Problem: among 11 films that contain tantalum, find one with an electron affinity within 0.090 eV of 3.074 eV. Method: PBEsol, in VASP 6.6.1, calculating one candidate after another. The table below lists the band gap for each candidate, taken from earlier calculations.

```
candidate,crystal structure,film,band gap (eV)
TiTaO4(110),I4_1md,9.5 Å,0.17
TaSi3C4(11-20),P3m1,6.3 Å,0.43
TaVO5(010),P2_1/m,9.3 Å,1.09
Li2TaSbO6(11-20),R-3,5.2 Å,2.59
TaAlO4(001),C2/m,12.3 Å,3.87
LaTaO4(010),Cmc2_1,22.0 Å,3.27
Ta3In3Te4O8(001),–,"8 Å, Te at the surface",0.15
TaCuO3(11-20),R-3c,7.8 Å,1.36
Ta2WMoN4(010),Cm,6.1 Å,0.19
TaPO5(100),P4/nmm,12.9 Å,2.66
Li4TaAlO6(010),Amm2,10.3 Å,3.23
```

We can be guided by a trend seen before in films that contain tantalum: those with a larger band gap mostly have a smaller electron affinity. A calculation for TiTaO4(110) comes first and yields 4.509 eV. Too high. We therefore choose Li2TaSbO6(11-20), whose band gap is larger (2.59 eV), and find 4.090 eV. Since the value is too high, we look for a larger band gap. TaAlO4(001), at 3.87 eV, gives 3.022 eV. This crystal meets the requirement, and we stop here after three runs.